Dependence of the volume per atom of MgZnO2 (R3m) on strain along [11-20] under uniaxial stress

For MgZnO2 (R3m), we seek the strain along [11-20] under uniaxial stress at which the volume per atom comes to 12.301 Å³ within 0.009 Å³, using PBE calculations in VASP. Calculations are available only at -1.2, 0, +1.2 and +2.4 %, so the answer must be chosen from these settings.

A first calculation at 0 % yields 12.279 Å³. It is known that stretching a crystal usually gives it more volume. The present value is too low, so the search moves to +2.4 % and obtains 12.360 Å³. A linear estimate places the target at about +0.7 %. At +1.2 %, the nearest available setting, the result is 12.322 Å³. The search ends without a match. Neighbouring settings 0 % and +1.2 % give results on either side of 12.301 Å³, neither within the tolerance. Of the two, +1.2 % comes closest with 12.322 Å³. Interpolating linearly between them gives about +0.6 % for the target.